Search among crystals that contain germanium for a crystal with a specified longitudinal speed of sound

Among 13 crystals that contain germanium, the aim was to find one with a longitudinal speed of sound of 6.8 km/s within 0.2 km/s. The longitudinal speed of sound was calculated for one candidate at a time with PBEsol in VASP 6.6.1.

Earlier calculations had given the volume per atom of every candidate. These values are collected in the following table.

```
candidate           volume per atom (Å³)
HfGeO4 (Amm2)                      23.51
TiSi2GeO8 (P-1)                     8.85
HfGeSn2O8 (P2/m)                   11.54
Ba3Al3SiGe2H3 (R3)                 20.53
Sr3Ga3Si2GeH3 (R3)                 18.26
SiGe2Pb (Pmm2)                     25.98
NiPtSiGe (Pmm2)                    13.68
ZrSiGe4N8 (R3m)                    10.33
SiGe (P6_3mc)                      21.21
Mg8GeSn3 (Pm-3m)                   24.47
HfGeO4 (I4_1/amd)                  11.50
Zn3Si2GeN6 (C2/m)                   8.88
Pd6SiGe2 (P-6)                     14.51
```

For crystals that contain germanium, previous results indicated that a larger volume per atom was mostly accompanied by a lower longitudinal speed of sound. This trend was used to choose the next candidate. A first calculation for Pd6SiGe2 yielded a longitudinal speed of sound of 4.8 km/s. As the last result was too low, the search moved to a smaller volume per atom and took TiSi2GeO8 (8.85 Å³), giving 9.9 km/s. From the last two results, a straight line indicated a volume per atom of about 12.29 Å³. Of the crystals not yet calculated, HfGeSn2O8 (11.54 Å³) was closest and gave 6.8 km/s. This matched the target of 6.8 km/s within the tolerance, so this crystal was the one being looked for.